**Controlling the density of TiPbN2 (P4/nmm) through the biaxial strain in the (100) plane**

The question is at which biaxial strain in the (100) plane the density of TiPbN2 (P4/nmm) reaches 8.62 g/cm³, within 0.02 g/cm³. Calculations with PET-OMAD-S in UPET provide the answer. Only the settings -3.6, -2.4, -1.2 and 0 % can be examined, as the runs are restricted to these values.

The first calculation, at 0 %, gives 8.42 g/cm³.

It is known that stretching a crystal usually lowers its density. As the result so far was too low, the search continued with -2.4 %, yielding 8.63 g/cm³. That result falls within the tolerance, which brought the search to an end.